### Screening crystals that contain tellurium for a crystal with a given maximum zone-centre phonon frequency without LO shift

To find a crystal among 9 crystals that contain tellurium whose maximum zone-centre phonon frequency without LO shift is 226 cm⁻¹, within 3 cm⁻¹, we run rVV10 calculations in the unnamed plane-wave code for one candidate at a time. Earlier calculations give the volume per atom for every candidate, as listed in the following table.

| candidate | structure | volume per atom (Å³) |
|---|---|---|
| GaInTe3 | Cmc2_1 | 33.5 |
| GaGe2SbTe5 | P3m1 | 30.0 |
| Bi5SbTe7Se2 | P3m1 | 34.3 |
| Sn3Te5Se | R3 | 31.7 |
| In2GeTe4 | R3m | 31.6 |
| Sc2Ge2Te5 | P-3m1 | 29.8 |
| ZrTe2 | CdI2 type | 31.4 |
| In2Te3 | Cmc2_1 | 35.3 |
| Ga2TeSe | P-6m2 | 28.5 |

Since earlier results for crystals that contain tellurium show that a larger volume per atom mostly goes with a lower maximum zone-centre phonon frequency without LO shift, this trend serves as a guide in the search. The first candidate is In2GeTe4, and its maximum zone-centre phonon frequency without LO shift comes out as 175 cm⁻¹. Since the result is too low, we move to Sc2Ge2Te5, whose volume per atom of 29.8 Å³ is smaller. Its result is 227 cm⁻¹. The result agrees with 226 cm⁻¹ within the tolerance, so this is the crystal that was sought.